**Searching crystals of space group P-3m1 that contain oxygen for a given band gap**

We're looking among 12 crystals of space group P-3m1 that contain oxygen for one with a band gap of 3.285 eV, to within 0.200 eV. We work through them one by one, using PBEsol in GPAW 26.7.0. From earlier calculations we already know the formation energy for every candidate. The table lists them.

```
candidate   formation energy (eV/atom)
BaHfSb2O8                        −2.07
Mg2TiO4                          −2.84
W2MoO9                           −2.07
ScAl2GaO6                        −2.88
Ba3Ru2SnO9                       −1.96
MnAlIn2O6                        −1.97
LaYSc2O6                         −3.55
FeCoO2                           −0.68
Ba3Hf2SnO9                       −3.05
Lu2O3                            −3.53
ScAlCu2O4                        −2.18
Ce2HfO6                          −3.47
```

Earlier results for crystals of space group P-3m1 that contain oxygen show that those with a higher formation energy mostly have a smaller band gap. We can use that to guide the choice.

Our first calculation is for W2MoO9, and it gives 0.266 eV.

Since the result is below the target, we pick LaYSc2O6 with its lower formation energy of −3.55 eV/atom. That gives 3.225 eV.

So the search stops here: this crystal is the one, found after two runs.